Target: a uniaxial stress of 2.8 GPa for CoNiRu2Si8 (Cm), within 0.3 GPa. The setting varied is strain along [010] under uniaxial stress, and each run is carried out with PET-OMat-S in UPET 0.3.1. The workflow supports runs at the following settings only: -2, -1, +1 and +2 %.

At -1 %, the initial run yields -1.5 GPa.

At this point the result is too low. It is known that more stretching needs more tensile stress, so the search moves to +1 %, obtaining 1.5 GPa.

A linear estimate from the last two results puts the target at roughly +1.9 %, so the next run is at +2 %. It gives 2.9 GPa.

The run at +2 % gives 2.9 GPa, which is close enough to 2.8 GPa. In total, three runs were needed.